## Tuning the maximum zone-centre phonon frequency without LO shift of GaAl3N4 (Pm-3m) through the pressure

The question is at what pressure the maximum zone-centre phonon frequency without LO shift of GaAl3N4 (Pm-3m) equals 731.59 cm⁻¹, give or take 3.00 cm⁻¹. Each run is a PBEsol calculation in CP2K 2026.2. Keep in mind that runs are restricted to 0, 4, 8 and 16 GPa.

The first run, at 8 GPa, gives 701.79 cm⁻¹. That is too low. One run alone does not tell which way to go, so the next is at 16 GPa. It gives 732.43 cm⁻¹. That is within the tolerance, so the search stops here.